This section determines the strain along [110] under uniaxial stress that brings the minimum direct gap of Cd5Te4Se (I-4) to 0.390 eV, to within 0.005 eV, using LDA as implemented in VASP. All structures had first been relaxed using PBEsol, and these calculations start from the relaxed geometries. Calculations are available only at the settings 0, +1.5, +3 and +4.5 %.

At 0 %, the first calculation yields 0.495 eV.
First run: extreme setting, value too high. Only the settings on one side remain, so +1.5 % comes next. Result: 0.462 eV.
The last two results, joined by a straight line, point to about +4.8 %. Since the nearest available setting is +4.5 %, the next run is made there. It gives 0.392 eV.
This is close enough to the target of 0.390 eV, and the search stops.